Candidates: 8 crystals that contain hydrogen. Target Fermi velocity: 3.21 ×10⁵ m/s, within 0.20 ×10⁵ m/s. Method: PBE in GPAW 26.7.0, one candidate at a time.

Each candidate's mean atomic mass is listed below. No calculation is needed for it.

| candidate | structure | mean atomic mass (u) |
|---|---|---|
| CrH2 | fluorite | 18.00 |
| ZrH2 | fluorite | 31.08 |
| LuH2 | fluorite | 59.00 |
| GaCdGeH | P3m1 | 63.94 |
| ScHF | half-Heusler | 21.65 |
| GaSnPbH | P3m1 | 99.16 |
| V2H | C222 | 34.30 |
| NiH | rock salt | 29.85 |

The choice is guided by earlier results for crystals that contain hydrogen. There, a higher mean atomic mass usually means a higher Fermi velocity. The first candidate is GaCdGeH. Its Fermi velocity comes out at 9.28 ×10⁵ m/s. Too high. CrH2, with a lower mean atomic mass of 18.00 u, comes next. It yields 3.31 ×10⁵ m/s. This is the crystal that was looked for. The search took two runs.